Using PBE in VASP, we searched for the biaxial strain in the (110) plane giving a volume per atom of 14.51 Å³ for LiBeAs (P4/nmm), to within 0.02 Å³. Only the settings 0, +0.75, +1.5 and +2.25 % were accessible to the calculations.

We started at +1.5 %, which gave 14.74 Å³. The result so far was too high. It is known that stretching a crystal usually gives it more volume, so 0 % was chosen next and gave 14.51 Å³. This was within the tolerance, and the search ended after two runs.